For 11 crystals that contain aluminium I look for a volume per atom of 21.9 Å³, allowing 0.4 Å³. The volume per atom is calculated in UPET with PET-OMat-S, one candidate after another. The mean atomic mass of each candidate is already known and is listed below.

```
candidate    structure  mean atomic mass (u)
GaAlAs2           C222                  61.6
CsKNaAlH6        F-43m                  22.8
Y3Al3In2N8          Pm                  43.1
TiAl4W            F222                  56.6
Al2Cu3Ag3         Pmm2                  71.0
AlGa2As3          Imm2                  65.2
Al2GaCu2          P3m1                  50.2
Al2Ga2Sb3As         C2                  79.2
AlB5P6              Cm                  22.2
GaAl3N4             Pm                  25.8
AlGaAsP             C2                  50.7
```

I choose candidates with the help of earlier results for crystals that contain aluminium: in these, the mean atomic mass and the volume per atom mostly rise together, so a higher mean atomic mass points to a larger volume per atom. A first calculation, for AlB5P6, gives a volume per atom of 13.1 Å³. That is too low, so I turn to a crystal with a higher mean atomic mass: AlGaAsP, whose mean atomic mass is 50.7 u. It gives 22.2 Å³. This crystal fits 21.9 Å³, and it ends the search after two runs.